Solving for the biaxial strain in the (0001) plane at which Mo2Se3S (P-6m2) reaches a target band gap

We seek the biaxial strain in the (0001) plane at which Mo2Se3S (P-6m2) has a band gap of 0.434 eV, within 0.005 eV. The calculations use MS2 in VASP 6.6.1. Before these calculations, the structures had been relaxed with PBE+D3(BJ). Only the following settings can be computed: -1.5, -0.75, 0, +0.75 and +1.5 %.

At -0.75 %, the first run yields 0.508 eV. Too high. A single run cannot show the direction. The next run is at +0.75 %. It yields 0.464 eV. The linear estimate from the last two runs is about +1.77 %. We run the nearest setting, +1.5 %. The result is 0.432 eV. This matches the target of 0.434 eV within the tolerance. The search ends after three runs.

Each run described above appears once in the next table. The rows follow the order of the calculations.

\begin{tabular}{lr}
\hline
strain (\%) & band gap (eV) \\
\hline
-0.75 & 0.508 \\
0.75 & 0.464 \\
1.5 & 0.432 \\
\hline
\end{tabular}